The question considered is which of 10 crystals of space group P3m1 reaches a density of states near the Fermi level of 0.490 states/eV per atom, with a tolerance of 0.020 states/eV per atom. The density of states near the Fermi level is computed candidate by candidate, with r2SCAN in GPAW.

Each candidate's volume per atom has already been calculated. The values are given in the table below.

```
candidate  volume per atom (Å³)
Hg2PCl                   28.941
AlGaAsN                  16.251
Si5Sn3                   25.307
Si3Ge4C                  18.999
NbCrC                    11.903
GaGePbH                  19.183
HfMo2CN2                 10.784
Si5Ge2C3                 14.085
MgGeAs2                  25.233
AlW                      15.717
```

In earlier results for crystals of space group P3m1, the density of states near the Fermi level was mostly lower when the volume per atom was larger. This tendency is used to select among the candidates. The search starts with AlGaAsN, which gives 0.081 states/eV per atom. Too low, so the search moves to a smaller volume per atom. HfMo2CN2, with 10.784 Å³, gives 0.493 states/eV per atom. With this result the target of 0.490 states/eV per atom is met within the tolerance, and this crystal is therefore the answer.